## Finding a wanted mean nearest-neighbour distance among crystals of space group P-3m1

Target: a mean nearest-neighbour distance of 2.568 Å, within 0.020 Å. Candidates: 11 crystals of space group P-3m1. Each is calculated with PET-MAD-S 1.6+D3(BJ) in UPET, one at a time. For each candidate, the mean atomic mass is known in advance. The values are:

| candidate | mean atomic mass (u) |
|---|---|
| Cs2GeF6 | 50 |
| Sr2CaF6 | 37 |
| WMoS4 | 68 |
| Ca2HN | 24 |
| Ga4Te3Se | 93 |
| WMoO4 | 57 |
| BaMg2F6 | 33 |
| MoTeSe | 101 |
| ZnH2O2 | 20 |
| MoSeS | 69 |
| WMoSe4 | 99 |

The choice is guided by earlier results for crystals of space group P-3m1. In these, the mean nearest-neighbour distance is mostly larger where the mean atomic mass is higher.

The search begins with ZnH2O2. The calculated mean nearest-neighbour distance is 1.191 Å. To bring the value up, a crystal with a higher mean atomic mass is chosen. This is MoTeSe (101 u), which gives 2.598 Å. A linear estimate from the last two results gives a mean atomic mass of about 99 u. The closest remaining candidate is WMoSe4 (99 u), which gives 2.527 Å. The search ends without a match. Based on the results so far and the search rule, the wanted crystal should have a mean atomic mass between 99 u and 101 u. No untried candidate falls in that range. The closest result was for MoTeSe, at 2.598 Å.